### Search over thickness of a hydrogen-capped film with (10-11) faces for a target band gap in Si (P6_3/mmc)

At what thickness of a hydrogen-capped film with (10-11) faces does the band gap of Si (P6_3/mmc) come to 0.75 eV, within 0.05 eV? To answer this, we carried out PBEsol calculations with the unnamed plane-wave code. Only the settings 4.4, 7.3, 10.3 and 13.2 Å are accessible in these calculations.

At 7.3 Å, the first calculation yields 0.98 eV. Because the value is too high and one run gives no direction, we made a second run at 10.3 Å. This yields 0.73 eV. This value is close enough to the target of 0.75 eV, and no further runs are needed.